The task is to find, among 12 point defects in crystals that contain titanium, one whose defect formation energy is 3.46 eV to within 0.20 eV. Each candidate is calculated separately with MACE-MPA-0 in MACE.

We begin from earlier calculations, which give the following outward shift of the neighbours for the candidates.

```
candidate	crystal structure	defect	mean outward shift of neighbours (Å)
SrTiGeO5	P2_1/c	Sr vacancy, cell of 31 atoms	0.095
TiAl8Cu2Rh	P422	Cu vacancy (site 1 of 2), cell of 23 atoms	-0.052
Zr2TiN3	P2/m	Zr vacancy (site 3 of 3), cell of 23 atoms	0.051
Ti3Co3SiGe2	P-6	Co-on-Ge antisite (next to 3 Co and 6 Ti), cell of 27 atoms	-0.074
Ti3Ta3C4N2	P4mm	C vacancy (site 3 of 4), cell of 47 atoms	0.089
TiTaSi4	Amm2	Ta-on-Ti antisite, cell of 30 atoms	0.027
HfTi2NbO8	Cmm2	O vacancy (site 1 of 4), cell of 23 atoms	0.219
ZrHfTiGeO8	I-4	O vacancy (next to 1 Ti), cell of 23 atoms	0.207
Ti2ZnCdO6	R3	Zn vacancy, cell of 39 atoms	0.149
TiTaRu2	P4/mmm	Ta vacancy, cell of 31 atoms	0.025
TiNiGe	Pnma	Ni vacancy, cell of 23 atoms	-0.024
TiAl2CoNi2	Amm2	Al vacancy (next to 4 Al, 4 Co, 4 Ni and 2 Ti), cell of 23 atoms	-0.006
```

For point defects in crystals that contain titanium, earlier results show that outward shift of the neighbours and defect formation energy mostly rise together: a larger outward shift of the neighbours usually means a higher defect formation energy. The choice follows from this.

First, the Co-on-Ge antisite in Ti3Co3SiGe2 is calculated. The result is 1.73 eV. To bring the value up, we pick a crystal whose outward shift of the neighbours is larger: the Al vacancy in TiAl2CoNi2, at -0.006 Å. The result is 2.61 eV. The linear estimate from the last two results is an outward shift of the neighbours of about 0.060 Å. Of the crystals left, the Zr vacancy in Zr2TiN3, at 0.051 Å, is nearest, and it gives 3.55 eV. Its value matches the target of 3.46 eV within the tolerance, and the search stops after three runs.